For Si (diamond), we search for the strain along [111] under uniaxial stress at which the volume per atom equals 20.73 Å³ within 0.03 Å³. All runs use PBE in VASP. The set of possible settings consists of -2, -1, 0, +1 and +2 % and nothing in between.

The search begins at 0 %, which gives 20.44 Å³. The current result is too low. We use the fact that stretching a crystal usually gives it more volume and choose +2 % as the next setting. This run gives 20.71 Å³. This matches the target 20.73 Å³ within the tolerance, so no further run is needed. The search uses two runs.